The question addressed was at what share of Al replaced by Ga the band gap of LiAlO2 (P4_12_12) would be 3.81 eV, with a tolerance of 0.07 eV. It was answered by a series of PBEsol calculations in SIESTA. The calculations were restricted to 0, 25, 50, 75 and 100 %, and no other settings were available.

The first run, at 0 %, gave 4.52 eV. Because the opening run sat at an extreme of the range and its result exceeded the target, the search continued from the one side left open. Setting 25 % was tried next and yielded 4.07 eV. A linear estimate from the last two runs placed the target near 39 %. The run was made at the closest available setting, 50 %, and gave 3.77 eV. This value satisfied the tolerance set for the target, and the search finished after three runs in total.

All runs from the preceding account are collected in the table below, in chronological order.

| share replaced (%) | band gap (eV) |
|---|---|
| 0 | 4.52 |
| 25 | 4.07 |
| 50 | 3.77 |